Tuning the volume per atom of WMo3S8 (Pmm2) by biaxial strain in the (010) plane

At which biaxial strain in the (010) plane does the volume per atom of WMo3S8 (Pmm2) reach 17.31 Å³, within 0.05 Å³? MACE-MPA-0+D3(BJ) calculations in MACE answer this. The answer is limited to the computed settings, which are -2, -1, 0, +1 and +2 %.

A first calculation at +2 % yields 18.41 Å³. So far the value is too high. It is known that stretching a crystal usually gives it more volume. Accordingly +1 % is tried next and yields 18.14 Å³. A straight line through the last two runs reaches the target at about -2.1 %. The nearest available setting, -2 %, gives 17.32 Å³. This value is close enough to 17.31 Å³, so no further runs are needed. Total: three runs.